Our goal was an in-plane stress of -1.4 GPa, within 0.2 GPa, for AlGaPN (Pmm2). The question was which biaxial strain in the (010) plane gave this, and we found out by calculation with PBE in VASP. We restricted ourselves to -1, -0.5, +0.5 and +1 %, because no calculations could be carried out at any other setting.

Our first run was at -1 %. It gave -2.5 GPa.

At this point the value was too low. We knew that more stretching needs more tensile stress, so we chose -0.5 % as the next setting, on the side that this pointed to. It gave -1.3 GPa.

The value lay within the tolerance, and the search was complete after two runs.